Here we have 12 crystals of space group Amm2, and we look for one with a density of 5.09 g/cm³, within 0.20 g/cm³. The density is calculated for one candidate at a time with MACE-MPA-0 in MACE. The table below lists the mean atomic mass of each candidate, which we already know.

| candidate | mean atomic mass (u) |
|---|---|
| Ta3CN2 | 97.15 |
| BaNa3Sr2P3 | 52.72 |
| Sr2TiPbO6 | 52.63 |
| Y2GaSn2As | 93.31 |
| MgZnO2 | 30.42 |
| Ca2NbBiO6 | 47.80 |
| Ga3InAsN3 | 55.12 |
| Zn2TeSe | 84.33 |
| ZrHfGe2O8 | 45.25 |
| MgHf4ZnO10 | 60.23 |
| NbWSi2Ge2 | 79.70 |
| In2Ni2CuAg | 86.41 |

Earlier results tell us something useful about crystals of space group Amm2: when the mean atomic mass is higher, the density is mostly higher as well. This guides which candidate we pick.

The first candidate is Ta3CN2, which gives 14.01 g/cm³. To bring the value down, we go to a crystal with a lower mean atomic mass: MgZnO2, at 30.42 u. This gives 5.08 g/cm³. We have found our crystal, so the search is finished.